The goal was to identify which of 15 crystals that contain lead has a minimum direct gap of 0.805 eV to within 0.100 eV. For this purpose, the minimum direct gap was calculated with PBE in VASP 6.6.1, one candidate after another.

As a guide to the search, the table below lists the mean atomic mass of each candidate, which is already known.

| candidate | structure | mean atomic mass (u) |
|---|---|---|
| Pb6Se5S | C2/m | 139.2 |
| Cs2Pb2I3Cl3 | Pmmm | 116.7 |
| SrHfTiPbO6 | Pmmm | 61.7 |
| ScTaPb2O6 | Amm2 | 73.6 |
| PtPb3S8 | R-3m | 89.4 |
| Pb2TeS | P-4m2 | 143.5 |
| Li2PbTeO6 | R3 | 44.5 |
| ZrHf2Pb3O9 | P4/mmm | 80.9 |
| BaPbO2 | P4/mmm | 94.1 |
| SnPb4Se5 | R-3m | 134.2 |
| LiPbIO | C2/m | 89.3 |
| Sr2Ti3PbO9 | P4/mmm | 44.7 |
| Ca2PbBr6 | P-3m1 | 85.2 |
| Zn2Pb4Te5Se | Pm | 139.7 |
| K2SnPbBr6 | P4/mmm | 88.4 |

Among crystals that contain lead, earlier results indicate that a higher mean atomic mass is mostly accompanied by a smaller minimum direct gap. This relation was used to select the next candidate.

The first candidate, Pb6Se5S, gives a minimum direct gap of 0.446 eV. As the value lies below the target, the search continued with SnPb4Se5, which has a lower mean atomic mass of 134.2 u and gives 0.235 eV. The result for SnPb4Se5 did not follow the expected trend and moved away from the target, a reminder that the mean atomic mass is not all that matters. The search went on from there. As the value lies below the target, the search continued with BaPbO2, which has a lower mean atomic mass of 94.1 u and gives 0.760 eV. This candidate is accordingly the crystal in question, which brought the search to an end.